The question here is at which pressure the lattice parameter c of Fe2CoNi (Cm) reaches 4.163 Å, within 0.004 Å, and calculations with SevenNet-0 in SevenNet are used to answer it. Only the settings 0, 2.5, 5 and 10 GPa are open to calculation, which means that the value in question has to be located within this fixed set.

Starting at 0 GPa, one obtains 4.213 Å. It is known that pressure usually shortens the lattice parameters. With the current value too high, this fixes the side on which the search must continue, and the run with 5 GPa returned 4.161 Å.

This meets the target 4.163 Å within the tolerance, which concludes the search after two runs. If one interpolates between the runs, the value of exactly 4.163 Å corresponds to about 4.81 GPa.